### Share of Zn replaced by Hg required for a given lattice parameter a of ZnSe (wurtzite)

The aim is to find the share of Zn replaced by Hg at which ZnSe (wurtzite) has a lattice parameter a of 4.3404 Å, within 0.0200 Å. The lattice parameter a is calculated with PBEsol in the unnamed plane-wave code. The available settings are restricted to 0, 25, 50, 75 and 100 %.

At 25 %, the first calculation yields 4.0537 Å. This is below the target. One run does not show which direction raises the value, so a second run is made at 0 %. It gives 3.9783 Å. Wrong direction. The next setting, 75 %, lies on the opposite side and yields 4.2355 Å. The direction was right, the step too short. A run at 100 % gives 4.3412 Å. This is within the tolerance of the target, and the search stops after four runs.